Search log for Ca2Ni6P5 (I4/mmm): which pressure gives a mean nearest-neighbour distance of 2.3268 Å, with a tolerance of 0.0010 Å? Each point is a PBEsol calculation in VASP 6.6.1. Available settings for the runs: 0, 2, 4 and 6 GPa, and no others.

Run 1, at 0 GPa, comes out at 2.3523 Å. With the value too high and the fact that pressure usually brings the atoms closer together, 4 GPa is the next setting to run. It yields 2.3348 Å. Fitting a straight line to the last pair of runs points to about 5.8 GPa. At 6 GPa, the nearest setting on offer, the result is 2.3267 Å. That is within tolerance, so the search stops here.